# Which of the crystals of space group P4/mmm that contain rhodium has the wanted Drude plasma energy

Among 8 crystals of space group P4/mmm that contain rhodium, a crystal with a Drude plasma energy of 6.089 eV, within 0.050 eV, is sought. Each Drude plasma energy comes from a PBEsol calculation in the unnamed code, done one candidate after another.

From earlier calculations, the volume per atom is known for every candidate:

| candidate | volume per atom (Å³) |
|---|---|
| AlCuRh2 | 12.801 |
| NbRhIr2 | 14.483 |
| TiAl2Rh | 14.552 |
| In2Rh | 20.755 |
| Al2PtRh | 13.732 |
| Al2RhIr | 13.238 |
| AlRh2Mo | 13.698 |
| NbPtRh2 | 14.575 |

Guiding the choice here is a trend from earlier results for crystals of space group P4/mmm that contain rhodium, in which a larger volume per atom mostly comes with a higher Drude plasma energy.

The search begins with NbPtRh2, which gives 4.857 eV. Too low. Next comes In2Rh, whose volume per atom is larger at 20.755 Å³, and it gives 6.104 eV. Here the result falls within the tolerance, identifying this crystal as the one looked for.